We have 11 cadmium-doped crystals, and we want the one whose substitution energy comes to 2.79 eV, give or take 0.10 eV. Each candidate gets its own PBE calculation in Quantum ESPRESSO.

We start from what earlier calculations tell us about the distance to the site's neighbours of each candidate:

| candidate | crystal structure | defect | mean distance to neighbours (Å) |
|---|---|---|---|
| MgZn3Hg2S6 | Cm | Cd-doped, cell of 24 atoms | 2.534 |
| ScAlO3 | R3c | Cd-doped, cell of 40 atoms | 2.230 |
| In | bcc | Cd-doped, cell of 32 atoms | 3.247 |
| AlGaIn2N4 | I-4 | Cd-doped, cell of 32 atoms | 2.254 |
| GaIn3N4 | P-43m | Cd-doped, cell of 32 atoms | 2.265 |
| La3Sn | Cu3Au type | Cd-doped, cell of 32 atoms | 3.610 |
| VAl3O6 | R3 | Cd-doped, cell of 40 atoms | 2.258 |
| AlCuTe2 | I-42d | Cd-doped, cell of 32 atoms | 2.817 |
| RuBiO3 | R3c | Cd-doped, cell of 30 atoms | 2.512 |
| Al10WMo | P312 | Cd-doped, cell of 36 atoms | 2.853 |
| InCu4Au3Sn4 | P4mm | Cd-doped, cell of 24 atoms | 2.939 |

We can use a trend from earlier results: among cadmium-doped crystals, when the distance to the site's neighbours goes up, the substitution energy mostly goes down. So when the substitution energy should be lower, we pick a candidate whose distance to the site's neighbours is larger. We begin with Cd-doped AlCuTe2. The calculation gives 0.52 eV. With the value below the target, Cd-doped GaIn3N4 is tried next for its smaller distance to the site's neighbours of 2.265 Å. The result is 2.86 eV. That matches the target of 2.79 eV, and we can stop after two runs.